Finding the strain along [0001] under uniaxial stress at which Si3Ge3N8 (P-6) reaches a target volume per atom

In this protocol the strain along [0001] under uniaxial stress is varied until the volume per atom of Si3Ge3N8 (P-6), calculated with PBE in GPAW 26.7.0, matches 11.66 Å³ within 0.01 Å³. Only the settings -2, -1, 0, +1 and +2 % are admissible in the runs, which means that the search proceeds over these values alone.

A first calculation at 0 % gives a value of 11.73 Å³.
As the current result is too high and stretching a crystal usually gives it more volume, the search continues on the side this indicates, with -1 %. That run gives 11.66 Å³.
After two runs, the setting -1 % gives 11.66 Å³ and so meets the target of 11.66 Å³.